## Tuning AlCu (P4/mmm) to a target density by way of the biaxial strain in the (110) plane

Goal: find the biaxial strain in the (110) plane at which the density of AlCu (P4/mmm) reaches 5.82 g/cm³, within 0.02 g/cm³. Calculations with PBEsol in SIESTA answer this. The settings open to us are limited to -2, -1, 0, +1 and +2 %.

The first run, at 0 %, gives 5.73 g/cm³. Current result too low, and stretching a crystal usually lowers its density, so the search moves to -1 %. Result: 5.82 g/cm³. That meets the target of 5.82 g/cm³: -1 % gives 5.82 g/cm³.